This search looked for the pressure that gave Se2C (P4_2/mnm) a minimum direct gap of 2.82 eV, within 0.03 eV. The minimum direct gap was calculated with HSE06+D3, using VASP 6.6.1. Runs were possible only at the settings 0, 0.5, 1 and 1.5 GPa, so the calculations were limited to these values.

The search began at 0.5 GPa, with a result of 2.97 eV. The value was above the target. Since one run could not show the direction, a second run was made at 0 GPa, which gave 3.28 eV.

The last step had moved the result away from the target, so the search turned to the other side. The run at 1.5 GPa gave 2.68 eV. A linear estimate from the last two runs put the target at about 1.15 GPa. The closest setting available was 1 GPa, and the run there gave 2.81 eV. The result was within the tolerance, and the search ended here after four runs.